# Screening crystals of four elements for a chosen longitudinal speed of sound

Which of 15 crystals of four elements has a longitudinal speed of sound of 6.300 km/s, within 0.200 km/s? We calculate the longitudinal speed of sound one candidate at a time with PET-MAD-S 1.6 in UPET.

The mean atomic mass of each candidate is already known:

```
candidate          mean atomic mass (u)
Y2Sc4InN7 (R3m)                   40.75
Zr6AlSiC4 (P-6m2)                 54.20
NaAgICl (P4/mmm)                  73.30
Zr2HfTiSi4 (Pm)                   65.14
ZnBePb2As4 (P1)                   98.56
Al4Cd2Se3S5 (Cm)                  52.14
Ba4CdSnAs4 (Cm)                  108.01
CuAg2AsSe4 (Aem2)                 83.76
AlGa4As3N2 (R3m)                  55.87
Ru2Mo2As3C (P3m1)                 78.85
Zr2Ta2Si3Ge (Pm)                  87.65
Si4Ge4SnPb3 (P1)                  95.26
TiRuCN (Cm)                       43.74
ZrHf5C5N (Cm)                     88.14
AlGaAsN (Pc)                      46.41
```

Earlier results for crystals of four elements show that a higher mean atomic mass mostly goes with a lower longitudinal speed of sound. This guides the choice. We start with Ru2Mo2As3C, which gives 5.265 km/s. Too low. Next is Zr2HfTiSi4, whose mean atomic mass is lower, at 65.14 u. The result is 6.300 km/s. This is the crystal we wanted. We stop here.